**Tuning the mean nearest-neighbour distance of ScInGe2Te5 (P3m1) by pressure**

We want to find the pressure at which ScInGe2Te5 (P3m1) has a mean nearest-neighbour distance of 2.883 Å, to within 0.002 Å. The calculations are done with optB88-vdW in CP2K 2026.2. The runs can only be carried out at the following settings: 0, 1, 2 and 4 GPa.

We begin with 0 GPa, which yields 2.893 Å. Known from physics: pressure usually brings the atoms closer together. With the current value too high, the search moves to 2 GPa and obtains 2.871 Å. A straight line through the last two runs reaches the target at about 0.9 GPa. The nearest available setting is 1 GPa, which gives 2.882 Å. That is close enough to the target, and no further run is needed.